The formation energy of 15 crystals that contain aluminium is calculated one by one with r2SCAN (VASP 6.6.1) until one reaches -0.42 eV/atom within 0.04 eV/atom. From earlier calculations, mean nearest-neighbour distance is already available for each candidate:

| candidate | mean nearest-neighbour distance (Å) |
|---|---|
| TiNbAl5Mo (P4/mmm) | 2.77 |
| Al5Cu4Ag (C2/m) | 2.48 |
| ScAl2In2N5 (I-4m2) | 2.01 |
| Al3GaPd4 (R3) | 2.55 |
| Al3Au (P6_3/mmc) | 2.59 |
| AlNi2 (I4/mmm) | 2.43 |
| Al2CoAg (P4/mmm) | 2.55 |
| LiAlO2 (I4_1/amd) | 1.89 |
| AlGaTe2 (I4/mcm) | 2.82 |
| Sc2AlIn3N6 (Amm2) | 2.17 |
| Al2GaIn4B3Sb10 (C2) | 2.49 |
| TiAl5CoW (P4/mmm) | 2.64 |
| NbAlCo2 (Heusler) | 2.57 |
| Zr4Hf8Al3Ga (Fmm2) | 3.02 |
| Al7Sb3P4 (R3m) | 2.44 |

Earlier results for crystals that contain aluminium show that a larger mean nearest-neighbour distance mostly goes with a higher formation energy. This guides the choice of candidates here. First candidate: Al2GaIn4B3Sb10. Formation energy: 0.07 eV/atom. Above target. The next candidate, Sc2AlIn3N6, has a smaller mean nearest-neighbour distance of 2.17 Å and returns -0.83 eV/atom. Linear estimate: mean nearest-neighbour distance about 2.32 Å. Closest remaining candidate AlNi2 (2.43 Å): -0.44 eV/atom. This is the crystal sought. Search closed.